Among 11 crystals with the half-Heusler structure that contain tin, one with a transverse speed of sound of 1.79 km/s, within 0.04 km/s, was sought. Candidates were calculated one after another with PET-OMat-S, using UPET 0.3.1.

Below, each candidate is listed with its volume per atom, taken from earlier calculations.

```
candidate  volume per atom (Å³)
MgAuSn                    23.10
MgCuSn                    20.19
CuAgSn                    19.77
HfNiSn                    18.94
MgAgSn                    23.49
VCoSn                     16.29
LiMgSn                    21.88
TaIrSn                    20.14
ScAuSn                    23.00
MgZnSn                    22.48
TaCoSn                    17.67
```

Earlier results for crystals with the half-Heusler structure that contain tin showed that those with a larger volume per atom mostly had a lower transverse speed of sound, and this guided the choice of candidates. First, MgCuSn was taken, giving a transverse speed of sound of 2.30 km/s. The value lay above the target, so MgZnSn, with a larger volume per atom (22.48 Å³), followed. It gave 1.64 km/s. A straight line through the last two results put the target at a volume per atom of about 21.96 Å³. Of the remaining candidates, LiMgSn came nearest, at 21.88 Å³, and it gave 1.78 km/s. This was the crystal sought, and the search ended after three runs.